A crystal of required band gap, sought among crystals that contain indium

Which of 12 crystals that contain indium has a band gap of 1.892 eV, within 0.200 eV? The band gap is calculated for one candidate at a time with TASK in GPAW 26.7.0. The crystal structures had previously been relaxed with PBEsol. The known mean atomic masses of the candidates are as follows.

| candidate | structure | mean atomic mass (u) |
|---|---|---|
| GaInSb2 | P-4m2 | 107.0 |
| InCuTe2 | I-42d | 108.4 |
| NaInO2 | R-3m | 42.5 |
| InF3 | ReO3 type | 43.0 |
| YScInN3 | Imm2 | 48.5 |
| In2AsP | P-4m2 | 83.9 |
| GaIn2P3 | I-4m2 | 65.4 |
| InAlN2 | P-4m2 | 42.5 |
| InF3 | R-3c | 43.0 |
| InTe | Immm | 121.2 |
| Ga2InN3 | I-4m2 | 49.4 |
| In2AsP | I-42d | 83.9 |

The choice is guided by earlier results for crystals that contain indium, in which a higher mean atomic mass is mostly accompanied by a smaller band gap.

The first calculation, for In2AsP (P-4m2), yields 1.217 eV. With the result below the target, GaIn2P3 follows, having a mean atomic mass of 65.4 u, which is lower. Its result is 1.993 eV. The result falls within the tolerance of the target, so this is the crystal being sought.